### Tuning the lattice parameter c of ScInN2 (R-3m) by pressure

The question addressed here is what pressure gives ScInN2 (R-3m) a lattice parameter c of 15.4911 Å, allowing a deviation of 0.0090 Å. It is answered by calculations with rev-vdW-DF2 in VASP. Results can be obtained at 0, 2, 4 and 6 GPa, but not at intermediate or further settings.

At 0 GPa, the initial calculation yields 15.6668 Å.

The result up to this point is too high. Given that pressure usually shortens the lattice parameters, the setting 4 GPa is taken next, and it gives 15.5508 Å.

From a linear estimate based on the last two runs, about 6.1 GPa is expected to give the target. The calculation is therefore run at 6 GPa and returns 15.4965 Å.

This meets the target: at 6 GPa the value is 15.4965 Å.

All of the runs discussed so far are collected in the table below, in chronological order.

<table>
<tr><th>pressure (GPa)</th><th>c (Å)</th></tr>
<tr><td>0</td><td>15.6668</td></tr>
<tr><td>4</td><td>15.5508</td></tr>
<tr><td>6</td><td>15.4965</td></tr>
</table>